For Al2Ga2InAs5 (I-4m2), the biaxial strain in the (001) plane is to be found at which the mean nearest-neighbour distance comes to 2.470 Å, with a tolerance of 0.001 Å. The runs are done with GFN1-xTB in tblite 0.8.0. Runs may be carried out at 0, +1, +2 and +3 %, and at no other settings.

A starting run at 0 % yields 2.458 Å. It is known that stretching a crystal usually moves its atoms apart. With the current value too low, the search was therefore moved to +1 %, which gave 2.465 Å. From a straight line through the last two results, the target is expected near +1.7 %. The run is made at +2 % and gives 2.470 Å. The result lies close enough to the target, and no further runs are needed. In total, three runs were made.